Task: find the biaxial strain in the (0001) plane at which the volume per atom of Cd4TeSe2S (P3m1) reached 30.13 Å³, within 0.05 Å³. Calculations were run with PBE in GPAW. Runs were possible only at -1.5, -0.75, 0, +0.75 and +1.5 %.

Run 1 was made at -0.75 % and gave 29.86 Å³.

So far the result was too low. It is known that stretching a crystal usually gives it more volume. On that basis +0.75 % was chosen next. It gave 30.38 Å³.

A straight line through the last two runs reached the target at about +0.03 %. The nearest available setting was 0 %, which gave 30.12 Å³.

The search ended here, since the result was inside the tolerance. Total: three runs.

Each run described above is listed here in the order it was done.

```
strain (%),volume per atom (Å³)
-0.75,29.86
0.75,30.38
0,30.12
```